**Search over strain along [010] under uniaxial stress for a target volume per atom in Nb2O5 (P2/m)**

Using UPET 0.3.1 with PET-OMat-S, we look for the strain along [010] under uniaxial stress at which the volume per atom of Nb2O5 (P2/m) comes to 14.34 Å³, to within 0.01 Å³. Runs are possible only at -3, -2, -1 and 0 %.

A first calculation at 0 % returns 14.44 Å³.

So far the result is too high. Because stretching a crystal usually gives it more volume, the search turns to -2 %. The run there gives 14.26 Å³.

By a linear estimate, the target lies at about -1.1 %. Running at the nearest setting, -1 %, yields 14.35 Å³.

This falls within the tolerance, so the search for 14.34 Å³ ends with three runs.